For W3MoTeSe7 (P3m1), the band gap depends on strain along [1-100] under uniaxial stress. Which value gives 0.676 eV, within 0.008 eV? rev-vdW-DF2 calculations in Quantum ESPRESSO decide. Only a limited set of settings is available. It consists of 0, +1, +2 and +3 %.

The first run, at +2 %, gives 0.610 eV.

That is too low. One run does not show which way to go. So a second run follows at +1 %. It gives 0.677 eV.

The result matches 0.676 eV within the tolerance. We stop here.

Interpolating between the runs, the value would be exactly 0.676 eV near +1.01 %.